For 14 crystals of four elements I look for a bulk modulus of 132 GPa, allowing 10 GPa. The bulk modulus is calculated in MACE with MACE-MPA-0, one candidate after another. From earlier calculations, the candidates have the volumes per atom shown here.

```
candidate             volume per atom (Å³)
ZnAg2SnS4 (Ama2)                      23.6
Ba2ZrPbO6 (Fm-3m)                     15.9
HfTiVN3 (P3m1)                        10.0
RbK2AuO (P4/mmm)                      30.9
TaNbV2Ni12 (Fmm2)                     11.9
TaV4CN4 (P3m1)                         9.4
TiCo3Ir3Mo (P-4m2)                    13.3
AlGaAg2O4 (R-3m)                      12.0
RbCuAgBr4 (P4_2/mmc)                  36.2
Rb3Cr2AgO8 (P-3m1)                    18.7
ZrHf2Cr2N5 (R3m)                      10.6
Mg2ZnCdO4 (Pm)                        13.3
Fe4NiPd2Pt (C2/m)                     13.4
InAg5PO6 (P312)                       13.2
```

The choice is guided by a trend seen earlier for crystals of four elements. Where the volume per atom is larger, the bulk modulus is mostly lower.

TaNbV2Ni12 comes first and gives 208 GPa.

The value exceeds the target. Next comes Rb3Cr2AgO8, with a larger volume per atom of 18.7 Å³, and it gives 26 GPa.

A linear estimate from the last two results places the target near a volume per atom of 14.7 Å³. The closest remaining candidate is Ba2ZrPbO6 (15.9 Å³). It gives 130 GPa.

This crystal meets the target of 132 GPa, so the search ends here.